# Finding the biaxial strain in the (110) plane that gives ZnSnP2 (I-42d) a chosen mean nearest-neighbour distance

The question is which biaxial strain in the (110) plane brings the mean nearest-neighbour distance of ZnSnP2 (I-42d) to 2.4039 Å, within 0.0010 Å. Calculations with SG4 in VASP 6.6.1 answer it. The available settings are 0, +1, +2 and +3 %. No others can be run.

Starting at 0 % yields 2.3963 Å. The value so far is too low. It is known that stretching a crystal usually moves its atoms apart. This points to +2 %. The run there gave 2.4109 Å. Fitting a straight line to the last two points puts the target at about +1.0 %. The run at +1 %, the nearest option, gives 2.4035 Å. The result lies within the tolerance. No further runs are needed.